Question: which of 12 crystals that contain selenium has a band gap of 1.608 eV, within 0.100 eV? The band gap is calculated for one candidate at a time with r2SCAN0 in VASP. All geometries come from an earlier relaxation with PBE.

The mean atomic mass of every candidate is already known and is listed below.

| candidate | mean atomic mass (u) |
|---|---|
| SrSe (rock salt) | 83 |
| NaCuSe (P4/nmm) | 55 |
| Zn2Cd2TeSe3 (Fmm2) | 90 |
| HgPb3Se4 (R-3m) | 142 |
| HgCdSe2 (P3m1) | 118 |
| Zn3TeSeS (P3m1) | 72 |
| ZnPb3Se4 (R-3m) | 125 |
| Sc2GeSe4 (I-4m2) | 68 |
| Cd8Te3Se4S (P3m1) | 102 |
| Zn6SeS5 (P3m1) | 53 |
| Sr2SeS (P4/mmm) | 72 |
| Sc2Sb2Te3Se3 (Pm) | 95 |

As earlier results for crystals that contain selenium show, a higher mean atomic mass usually means a smaller band gap. Candidates are chosen with this in mind.

The first candidate is Zn2Cd2TeSe3, and its band gap comes out as 2.490 eV. Next, HgCdSe2, picked for its higher mean atomic mass of 118 u because the last value was too high. It returns 1.381 eV. From the last two results, a linear estimate calls for a mean atomic mass of roughly 112 u. Next is Cd8Te3Se4S, with 102 u, returning 1.700 eV. The crystal meets the requirement, so no further candidates are checked. Total: three runs.